Our goal is a crystal with a band gap of 1.81 eV, within 0.20 eV, chosen from 13 crystals of space group Pmc2_1. The calculations use HSE06 in the unnamed plane-wave code, and we run them for one candidate at a time. These calculations did not relax the structures themselves. The structures had already been relaxed with r2SCAN.

The following table gives the mean atomic mass of each candidate. These values are known before the search begins.

```
candidate  mean atomic mass (u)
ZnAlNO                    30.59
Al4FeOs                   59.00
GaInN2                    53.14
ZnCdTe2                  108.25
CaAlNO                    24.27
GaAlN2                    31.18
CoPdGe2                   77.65
Al4RuOs                   66.54
MgCdTe2                   97.98
AlCdNO                    42.35
MgZnO2                    30.42
HgCdTe2                  142.05
CdPbTe2                  143.70
```

When we choose among the candidates, a pattern from earlier results helps. In crystals of space group Pmc2_1, those with a higher mean atomic mass mostly have a smaller band gap.

1. The first candidate is GaAlN2. Its band gap comes out as 4.38 eV.
2. To bring the value down, a crystal with a higher mean atomic mass is needed. ZnCdTe2, with a mean atomic mass of 108.25 u, gives 1.82 eV.

This lies close enough to 1.81 eV, so the search ends with this crystal after two runs.